Finding a crystal with a chosen formation energy among crystals that contain tellurium

Which of 11 crystals that contain tellurium has a formation energy of -0.6506 eV/atom, within 0.0200 eV/atom? We calculate the formation energy with MACE-MPA-0+D3(BJ) in MACE 0.3.16, one candidate after another.

We start from the known mean atomic mass of the candidates, listed below.

| candidate | structure | mean atomic mass (u) |
|---|---|---|
| P2TeO8 | C2/m | 28.9 |
| ZrTe5 | Cmcm | 121.5 |
| MgHgTeSe | R3m | 107.9 |
| W3MoTeSe3S4 | Pm | 95.0 |
| Bi2Sb2Te4SeS | Cm | 128.3 |
| NaSbTeSe | P2/m | 87.8 |
| Bi3Sb3Te5Se4 | Cm | 129.7 |
| Bi3SbTe5Se | Cm | 146.6 |
| MgCu2GeTe4 | I-4 | 91.8 |
| Ga2Tl2TeSe3 | P3m1 | 114.1 |
| Mg3Zn2CdTe6 | P3m1 | 90.1 |

For crystals that contain tellurium, earlier results link a higher mean atomic mass to a mostly higher formation energy, and the search relies on this link.

The search starts at ZrTe5, whose formation energy is -0.4829 eV/atom. Since the result is too high, the next candidate has a lower mean atomic mass. We choose MgHgTeSe (107.9 u) and obtain -0.5836 eV/atom. A straight line through the last two results crosses the target at a mean atomic mass near 98.9 u. We therefore calculate W3MoTeSe3S4, whose mean atomic mass of 95.0 u is closest, and get -0.7023 eV/atom. None of the untried candidates has a mean atomic mass between 95.0 u and 107.9 u, the range in which the results so far and the search rule place the wanted crystal. The search therefore ends after three runs without finding it. The closest value belongs to W3MoTeSe3S4, at -0.7023 eV/atom.